# Matching a wanted Debye temperature with one of the crystals of space group P4/mmm that contain molybdenum

We look for a Debye temperature of 387 K, within 8 K, among 10 crystals of space group P4/mmm that contain molybdenum, calculating one candidate at a time with PET-MAD-S 1.6 in UPET 0.3.1.

Here is the mean nearest-neighbour distance of each candidate, as found in earlier calculations.

```
candidate	mean nearest-neighbour distance (Å)
VMoC2	2.135
TiMo3	2.727
NbMoC2	2.212
VZn6Mo	2.670
TaMoC2	2.205
AlMo3	2.703
HfMoC2	2.232
Cu2RuMo	2.576
NbMo3	2.762
Nb2RuMo	2.758
```

Among crystals of space group P4/mmm that contain molybdenum, a larger mean nearest-neighbour distance mostly goes with a lower Debye temperature, according to earlier results. This helps us choose.

1. We start with VMoC2. Its Debye temperature comes out as 683 K.
2. Too high. We pick a crystal with a larger mean nearest-neighbour distance, NbMo3 (2.762 Å), and get 370 K.
3. Draw a straight line through the last two results: it reaches the target at a mean nearest-neighbour distance of about 2.728 Å. Among those left, TiMo3 with 2.727 Å is nearest. Its result is 390 K.

That is close enough to the target of 387 K, so this crystal is the answer.